The question here is which of 14 crystals of space group P6_3/mmc has a density of 7.441 g/cm³, to within 0.300 g/cm³. We calculate the density for one candidate at a time with optB88-vdW in CP2K 2026.2.

The following table lists the candidates together with their mean atomic mass, known beforehand.

| candidate | mean atomic mass (u) |
|---|---|
| WSe2 | 113.9 |
| BN | 12.4 |
| Ge | 72.6 |
| Hf2SnC | 121.9 |
| BaAgBi | 151.4 |
| BaLiP | 58.4 |
| GaInO3 | 46.5 |
| Li3Sb | 35.6 |
| LiTaTe2 | 110.8 |
| WO2 | 71.9 |
| WS2 | 82.7 |
| MgAg2 | 80.0 |
| LiTaSe2 | 86.5 |
| Ti3AlGe2 | 52.6 |

Earlier results for crystals of space group P6_3/mmc show that those with a higher mean atomic mass mostly have a higher density, which guides the choice.

Starting with LiTaTe2, the result is 7.928 g/cm³. This is above the target, so we move to a crystal with a lower mean atomic mass, namely LiTaSe2 (86.5 u), which gives 7.823 g/cm³. The result is too high. Choosing a lower mean atomic mass, we take MgAg2, whose mean atomic mass is 80.0 u, and get 6.633 g/cm³. This is below the target, so we move to a crystal with a higher mean atomic mass, namely WS2 (82.7 u), which gives 7.466 g/cm³. This is the crystal in question, found after four runs.